At which strain along [100] under uniaxial stress does the density of HfTiO4 (Pmmm) reach 7.100 g/cm³, within 0.005 g/cm³? Calculations with r2SCAN in VASP are used to answer this question. Calculations are available only at the following settings: -3.6, -2.4, -1.2 and 0 %.

Starting at -1.2 % gives a value of 7.032 g/cm³. It is well established that stretching a crystal usually lowers its density. As the current result was too low, the setting -3.6 % was the sensible next choice, and it returned 7.097 g/cm³. With this result inside the tolerance, the search is complete after two runs.